Selection from crystals of space group Imma that contain tin on the basis of density

A crystal with a density of 6.965 g/cm³, within 0.200 g/cm³, was searched for among 14 crystals of space group Imma that contain tin. To this end, the density was computed with VASP, using PBE, for one candidate at a time. The mean atomic mass of each candidate, which is already known, is listed in the following table.

```
candidate  mean atomic mass (u)
MgZnSnO4                     39
TiSnS4                       49
BaSnS3                       70
GeSnBi2O7                    66
SrSnO3                       51
Cd2SnO4                      58
HfSnS4                       71
Si4Sn                        46
SrSnSe2                      91
LuAlSn                      107
Sn2SeS                       87
CaMnSnO4                     40
SiSn2                        89
LuInSn                      136
```

Among crystals of space group Imma that contain tin, a higher mean atomic mass has been found in earlier results to go mostly with a higher density, and the selection was guided accordingly. The first candidate was MgZnSnO4, for which a density of 5.458 g/cm³ was obtained. This result is too low, so a crystal with a higher mean atomic mass was chosen next: GeSnBi2O7, whose mean atomic mass is 66 u. It gave 8.229 g/cm³. According to a linear estimate, the target corresponded to a mean atomic mass of about 54 u. The next candidate was SrSnO3 (51 u), which gave 6.123 g/cm³. Fitting a straight line to the last two results pointed to a mean atomic mass of about 57 u. Next was Cd2SnO4, with 58 u, the nearest available. Result: 6.591 g/cm³. The search was ended without a match after four runs. From the results obtained and the rule used to guide the search, the wanted crystal would be expected to have a mean atomic mass between 58 u and 66 u, but none of the untried candidates falls within this interval. The closest value was found for Cd2SnO4, at 6.591 g/cm³.